# Finding the strain along [1-100] under uniaxial stress that gives Sb3AsSe3 (R3m) a chosen band gap

The question is at which strain along [1-100] under uniaxial stress the band gap of Sb3AsSe3 (R3m) reaches 1.19 eV, within 0.01 eV. Calculations with HSE06 in PySCF answer it. All structures had first been relaxed with PBE+D3(BJ). The calculations cover only the settings -2.4, -1.2, 0, +1.2 and +2.4 %.

Starting at 0 %, the value is 1.28 eV.

The result is too high, but one run cannot show which way to move. A second run at +1.2 % gives 1.32 eV.

A straight line through the last two points crosses the target at about −2.7 %. The run at −2.4 %, the nearest setting, gives 1.19 eV.

This lies close enough to the target of 1.19 eV. The search stops after three runs.